One at a time, 8 crystals that contain platinum are calculated with PBEsol in GPAW until one shows a Fermi velocity of 7.5 ×10⁵ m/s, within 0.1 ×10⁵ m/s. The crystal structures had been relaxed with PBE+D3(BJ) before these calculations. The table below lists the mean atomic mass, already known, for each candidate.

| candidate | structure | mean atomic mass (u) |
|---|---|---|
| PtSb2 | I4/mmm | 146.20 |
| PtSn2 | I4/mmm | 144.17 |
| PtTeSe | P3m1 | 133.88 |
| PtTe2 | CdI2 type | 150.09 |
| PtTeS | R3m | 118.25 |
| PtAs2 | I4/mmm | 114.97 |
| PtPb2 | I4/mmm | 203.16 |
| PtSeS | P3m1 | 102.04 |

For crystals that contain platinum, earlier results indicate that the Fermi velocity is mostly higher where the mean atomic mass is higher. The search uses this as a guide. Calculated first, PtTeS gives 3.4 ×10⁵ m/s. That is too low, so a crystal with a higher mean atomic mass comes next: PtPb2, whose mean atomic mass is 203.16 u. It gives 7.5 ×10⁵ m/s. The crystal thus meets the target within the tolerance, and the search ended.